To find the strain along [001] under uniaxial stress that gives RuOsAs4 (P2/m) a transverse strain of 0.16 % within 0.03 %, I ran a series of PBE calculations with VASP 6.6.1. I could run the calculations only at the following settings: -1.5, -0.75, +0.75 and +1.5 %.

At -1.5 %, the first calculation yielded 0.28 %. It is known that a crystal that is stretched in one direction usually shrinks across it. Because the current value was too high, this pointed to +0.75 % as the next setting, and the run there gave -0.13 %. The last two runs, joined by a straight line, point to about -0.84 %. I therefore calculated at -0.75 % and obtained 0.14 %. The result meets the target of 0.16 % within the tolerance, which ended the search after three runs.